The task is to find the pressure that brings the band gap of HfPbO3 (cubic perovskite) to 2.478 eV within 0.003 eV. To this end, calculations were performed with PBE in VASP 6.6.1. Only the settings 0, 3, 6 and 12 GPa are open to calculation in the present work.

The initial run was made at 0 GPa and produced 2.398 eV. The starting setting was the most extreme one available. Its value fell short of the target. Settings on the far side do not exist, so the search moved the other way. With 3 GPa, the value is 2.452 eV. As the last step did not go far enough, though in the right direction, the next setting was 6 GPa. It produced 2.478 eV. The tolerance is met, and the search is accordingly closed.